The question for LaAlO3 (R-3c) is at which strain along [1-100] under uniaxial stress its minimum direct gap reaches 5.48 eV, within 0.02 eV. We answer it with HSE06@PBE calculations in GPAW. The geometries were taken as relaxed with LDA, a different method from the one used for these results. The choice is restricted to the settings we can actually run, which are 0, +0.8, +1.6 and +2.4 %.

At 0 %, the first result is 5.88 eV. Too high at the very first setting, which was already at the edge of the range. So the search can only continue on one side, and +1.6 % is the next stop. It returns 5.41 eV. The runs at 0 % and +1.6 % fall on either side of the target. A run at +0.8 %, between the two, gives 5.47 eV. That result is within the tolerance, which wraps up the search after three runs.